The question is at which strain along [110] under uniaxial stress the maximum atomic spin moment of SrRuO3 (I4/mcm) reaches 0.65 μB, to within 0.02 μB. We answer it by calculation with LDA in VASP. It is worth stating the constraint explicitly: the only settings available for runs are -1.2, 0, +1.2 and +2.4 %.

We begin at 0 % and obtain 0.59 μB. That is too low, and from one run we cannot tell which way to go. So we try +1.2 % as well, which gives 0.42 μB. Since the change went the wrong way, the next run goes to the other side, at -1.2 %, and yields 0.66 μB. The result is close enough to the target of 0.65 μB, and no further runs are needed.

The table below lists every run described above, in the order in which they were made.

```
strain (%),max. spin moment of an atom (μB)
0,0.59
1.2,0.42
-1.2,0.66
```